The search seeks, among 10 crystals that contain iodine, one with a band gap of 3.932 eV to within 0.080 eV, calculating each candidate in turn with PBE in the unnamed plane-wave code. The formation energy of each candidate, known from earlier calculations, is listed below.

| candidate | structure | formation energy (eV/atom) |
|---|---|---|
| CaZnIN | R3m | −0.56 |
| K3MoI6 | Fm-3m | −0.99 |
| Cs2RbGe3I9 | P-3m1 | −0.94 |
| Cs2Pb2IBr5 | I4/mmm | −1.35 |
| Cu3IBr2 | P-3m1 | −0.08 |
| CsTlIF2 | Imm2 | −1.78 |
| Cs2NaPb3I9 | P-3m1 | −1.03 |
| Cs2Sr2I3Cl3 | P-4m2 | −2.01 |
| Tl2SnPbI6 | P4/mmm | −0.62 |
| LaI | NiAs type | −1.18 |

Among crystals that contain iodine, a higher formation energy has mostly gone with a smaller band gap in earlier results. The choice of candidates follows this rule.

Starting with Cu3IBr2, the result is 0.000 eV. To raise the result, Cs2Sr2I3Cl3, with a lower formation energy of −2.01 eV/atom, is calculated next: 3.939 eV. This crystal is therefore the one sought, and the search ends.